The question considered here is which biaxial strain in the (110) plane gives AlCuS2 (I-42d) a mean nearest-neighbour distance of 2.2409 Å, to within 0.0020 Å. It is answered with HISS calculations carried out in the unnamed plane-wave code. The set of settings at which calculations were possible is limited to -3, -1.5, 0, +1.5 and +3 %.

The search begins at 0 %, where the value obtained is 2.2721 Å.

At this stage the result is too high. It is known that stretching a crystal usually moves its atoms apart, and the search therefore moves to -1.5 %. This setting gives 2.2554 Å.

Drawing a straight line through the two most recent results suggests about -2.8 %. The run is therefore made at -3 %, the nearest available setting, and yields 2.2404 Å.

The result is therefore within the tolerance, and the search concludes.